## Finding the biaxial strain in the (0001) plane at which GeSnO4 (P-3m1) reaches a target in-plane stress

This search varies the biaxial strain in the (0001) plane for GeSnO4 (P-3m1) until its in-plane stress comes within 0.700 GPa of 6.591 GPa. Each run uses rVV10 in the unnamed plane-wave code. Runs are possible only at -2, -1, +1 and +2 %.

The first try uses −1 % and yields −3.752 GPa.

With the value too low, the search turns to +1 %, because more stretching needs more tensile stress. The run gives 3.492 GPa.

By a straight line through the two latest runs, the target falls at about +1.9 %. The closest setting, +2 %, yields 6.718 GPa.

That is within the tolerance. The search ends after three runs.